The Debye temperature of crystals of four elements: a search for a given value

To identify which of 10 crystals of four elements reaches a Debye temperature of 627 K within 10 K, the Debye temperature is calculated candidate by candidate with rigid-ion Morse as implemented in LAMMPS. Earlier calculations provide the volume per atom for each candidate, as summarized below.

| candidate | structure | volume per atom (Å³) |
|---|---|---|
| MgZnSn2O6 | Cm | 11.996 |
| MgZnGeO4 | Imma | 10.348 |
| Zr2TiSnO8 | C222 | 13.330 |
| Ca2ZrSnO6 | Pmm2 | 13.646 |
| MgTi2NiO6 | R3 | 10.479 |
| Mg4ZrSnO8 | F-43m | 11.938 |
| MnZnSn2O6 | R3 | 11.674 |
| BaCaZr2O6 | P4/mmm | 14.393 |
| Ba3SrCa2O6 | P-62m | 17.549 |
| Zr2TiSi3O12 | P2 | 15.637 |

For crystals of four elements, it is known from earlier results that the Debye temperature is mostly lower where the volume per atom is larger. This relation served as a guide in the search.

Calculation of Zr2TiSnO8 as the first candidate yields 537 K. The value is too low, and MnZnSn2O6, having a smaller volume per atom of 11.674 Å³, is therefore examined. It gives 453 K. The result for MnZnSn2O6 moved away from the target, contrary to the rule of thumb, so the volume per atom alone does not decide the outcome. The search is nevertheless continued. To raise the result, a crystal with a smaller volume per atom is selected: MgZnGeO4 (10.348 Å³). Its calculation yields 626 K. This crystal is therefore the one that was sought, and the search was concluded after three runs.